**Finding a crystal with the required substitution energy among point defects in crystals that contain nitrogen**

The substitution energy is to be 2.39 eV, within 0.20 eV, for one of 10 point defects in crystals that contain nitrogen. Candidates are calculated singly with MACE-MPA-0+D3(BJ), using MACE 0.3.16. Earlier calculations give the change in volume per atom of each candidate, listed below.

| candidate | crystal structure | defect | change in volume (%) |
|---|---|---|---|
| ZrCdN2 | R-3m | C-doped, cell of 28 atoms | 0.25 |
| Al3B5N8 | Cm | O-doped, cell of 32 atoms | 0.70 |
| Si2GeN4 | P2_1/m | S-doped, cell of 28 atoms | 3.39 |
| Sc5InN6 | P2/m | C-doped, cell of 24 atoms | 1.31 |
| GaIn3N4 | P3m1 | C-doped, cell of 32 atoms | 0.33 |
| GaIn5As2N4 | P31m | Se-doped, cell of 36 atoms | 0.33 |
| InAlN2 | P3m1 | Mg-doped, cell of 36 atoms | 1.15 |
| GaInN2 | P3m1 | O-doped, cell of 36 atoms | 0.02 |
| Sc3AlN4 | I4/mmm | O-doped, cell of 32 atoms | -0.37 |
| Sc5AlN6 | P2/m | S-doped, cell of 24 atoms | 4.15 |

We are guided by earlier results for point defects in crystals that contain nitrogen: where the change in volume per atom is larger, the substitution energy is mostly higher as well.

First, O-doped Al3B5N8: -1.92 eV. The value is too low. Moving to a larger change in volume per atom, S-doped Si2GeN4 (3.39 %) gives 2.46 eV. That is close enough to the target, so this crystal is the answer.